### Which pressure gives CaMg2Sb2 (P-3m1) the wanted density

Finding the pressure at which the density of CaMg2Sb2 (P-3m1) is 4.214 g/cm³, within 0.010 g/cm³, took several PBEsol calculations in VASP, which I describe below. I should add that I can only run the calculations at 0, 1, 2 and 3 GPa and at nothing in between.

At 0 GPa, the first calculation came out at 3.960 g/cm³. The value so far was too low, and since pressure raises the density, the next setting had to lie on the side that corrects this. I chose 2 GPa, which gave 4.135 g/cm³. Drawing a straight line through the last two results puts the target at roughly 2.9 GPa. The closest setting I could use was 3 GPa, and there the result was 4.215 g/cm³. Since this lies within the tolerance, the search was complete after three runs.

To keep things in one place, I have collected all of those runs below, in the order they were made.

```
pressure (GPa)  density (g/cm³)
0                         3.960
2                         4.135
3                         4.215
```